A survey of crystals of two elements in search of a wanted volume per atom

The task is to pick, from 11 crystals of two elements, a crystal with a volume per atom of 25.32 Å³ within 0.80 Å³. We calculate the volume per atom with PET-OMat-S+D3(BJ) in UPET, one candidate at a time. The mean atomic mass of each candidate is already known and is listed below.

| candidate | structure | mean atomic mass (u) |
|---|---|---|
| SiO2 | C2 | 20.0 |
| KBr | rock salt | 59.5 |
| As4Te3 | C2/m | 97.5 |
| SrTe | rock salt | 107.6 |
| ScCl3 | R-3 | 37.8 |
| InS | P6_3mc | 73.4 |
| B4C3 | R-3m | 11.3 |
| Tl2Te5 | I4/m | 149.5 |
| PbF4 | I4/mmm | 56.6 |
| As2S3 | C2/m | 49.2 |
| PSe | P-3m1 | 55.0 |

For crystals of two elements, a higher mean atomic mass mostly goes with a larger volume per atom, as earlier results show. We use this to choose among the candidates.

The search opens with B4C3, whose volume per atom is 6.24 Å³.

That falls short, so a crystal with a higher mean atomic mass is next. For As4Te3, with a mean atomic mass of 97.5 u, we find 25.03 Å³.

As4Te3 meets the target with 25.03 Å³, after two runs in total.